This search goes through 14 crystals of space group P4mm one at a time, calculating the volume per atom with PET-OMAD-S in UPET 0.3.1, until one reaches 13.9 Å³ within 0.7 Å³. Known values of mean atomic mass for all candidates:

```
candidate    mean atomic mass (u)
CoSbO3                      45.74
TiCuRhW                     99.54
Al3NiPtRh                   72.94
CoAsO3                      36.37
CoBiO3                      63.18
NaTi2PC                     32.34
Ti2Nb2CN3                   41.95
KNbO3                       36.00
MgZnO2                      30.42
ScAl2GaN4                   28.08
HgSn2Pb2Te5                149.04
Rb2Cu2TeSe                  84.10
Hf3TiC2N2                   79.42
IrWMoO9                     51.33
```

The choice is steered by earlier results for crystals of space group P4mm, in which mean atomic mass and volume per atom mostly rise together, a higher mean atomic mass going with a larger volume per atom.

1. A first run on Al3NiPtRh returns a volume per atom of 13.1 Å³.
2. That is too low, so a crystal with a higher mean atomic mass is next: Hf3TiC2N2, whose mean atomic mass is 79.42 u. It gives 11.4 Å³.
3. The result for Hf3TiC2N2 moved away from the target, against the rule of thumb, so mean atomic mass is not all that counts. The search goes on. Since that is too low, TiCuRhW is run next for its higher mean atomic mass (99.54 u). It gives 14.1 Å³.

This is within tolerance, so the answer is TiCuRhW, with 14.1 Å³ against a target of 13.9 Å³. In all, three runs were needed.